Which of 13 crystals that contain indium has a maximum zone-centre phonon frequency without LO shift of 697.42 cm⁻¹, within 20.00 cm⁻¹? The maximum zone-centre phonon frequency without LO shift is calculated with PBE in the unnamed code, one candidate at a time.

The table lists the mean nearest-neighbour distance for each candidate, taken from earlier calculations.

| candidate | mean nearest-neighbour distance (Å) |
|---|---|
| Ga3InAs4 (Amm2) | 2.5115 |
| In4Ag (I4/mmm) | 3.1744 |
| ScAlIn2O6 (R3) | 2.0081 |
| In5As2P3 (R3m) | 2.6001 |
| In4As3P (Cmm2) | 2.6315 |
| In2Ni3Sb2 (Cm) | 2.5969 |
| GaIn2As2P (P3m1) | 2.5451 |
| YGaIn2O6 (R3) | 2.0843 |
| In2HgS4 (P-42m) | 2.5205 |
| La4InSi4Sn (P4/m) | 2.8258 |
| GaInCu2O4 (P-3m1) | 1.9225 |
| In4CdAs4Se (R3m) | 2.6633 |
| AlInCu2O4 (P-3m1) | 1.9163 |

Among crystals that contain indium, a larger mean nearest-neighbour distance mostly goes with a lower maximum zone-centre phonon frequency without LO shift, according to earlier results. The choice of candidate follows this. Calculated first, AlInCu2O4 gives a maximum zone-centre phonon frequency without LO shift of 718.16 cm⁻¹. Too high, so the search moves to a larger mean nearest-neighbour distance. GaInCu2O4, at 1.9225 Å, gives 690.67 cm⁻¹. It is therefore the crystal that was sought, and no further candidates need checking.